Here the target is a density of 8.482 g/cm³ for NbN (WC type), within 0.010 g/cm³, and the quantity we vary is the pressure. Calculations are done with PBEsol in Quantum ESPRESSO 7.5. Keep in mind that calculations are available only at 0, 3, 6, 9 and 12 GPa, so the answer has to be one of these settings.

The calculation at 0 GPa comes out at 8.340 g/cm³. So far the result is too low. Recall that pressure raises the density. Following that, we try 6 GPa next and obtain 8.484 g/cm³. The result lies within the tolerance, and we are done. For the record, interpolation between the runs places exactly 8.482 g/cm³ near 5.92 GPa.